Among 9 crystals of space group Cmmm, we look for one whose density is 8.4 g/cm³, allowing 0.2 g/cm³. Each candidate's density is calculated in turn using LDA in SIESTA. For each candidate, the mean atomic mass is known in advance, as the following table shows.

| candidate | mean atomic mass (u) |
|---|---|
| SiSn3O8 | 42.68 |
| SnPb3S4 | 108.57 |
| NbCrSe4 | 76.80 |
| Ti2SnPb3O9 | 65.34 |
| Al4CoNiIr2 | 76.25 |
| FeNiPt2 | 126.17 |
| HfW3S4O4 | 76.85 |
| MgZn4CdO6 | 41.19 |
| BaCu3O4 | 49.00 |

For crystals of space group Cmmm, earlier results indicate that the mean atomic mass and the density mostly rise together, with a higher mean atomic mass going with a higher density. We let this guide the search.

We start with Al4CoNiIr2 and obtain a density of 10.4 g/cm³.

The result is too high, so we pick Ti2SnPb3O9, which has a lower mean atomic mass of 65.34 u. Its calculation gives 8.8 g/cm³.

The value is too high. A lower mean atomic mass should help, so we take BaCu3O4, whose mean atomic mass is 49.00 u, and obtain 5.7 g/cm³.

After three runs, the search stops without finding the crystal it was meant to find. The rule behind the search and the values obtained so far place the wanted mean atomic mass between 49.00 u and 65.34 u, but no remaining candidate has a mean atomic mass in that range. Of the crystals computed, Ti2SnPb3O9 came closest, with 8.8 g/cm³.